Locating the pressure at which MgPbTeSe (P3m1) attains a given mean nearest-neighbour distance

At what pressure does the mean nearest-neighbour distance of MgPbTeSe (P3m1) reach 2.67 Å, within 0.01 Å? We answer this with PBEsol calculations in VASP. Runs are limited to 0, 1.5, 3 and 4.5 GPa, and no intermediate settings are available.

We begin at 0 GPa, which gives 2.76 Å. So far the value is too high. It is known that pressure usually brings the atoms closer together. The search therefore moves to 3 GPa, which gives 2.70 Å. Drawing a straight line through the two most recent points gives about 4.5 GPa for the target. The closest setting we can use is 4.5 GPa, and it yields 2.67 Å. The deviation from the target is now within the tolerance. In all, three runs were made.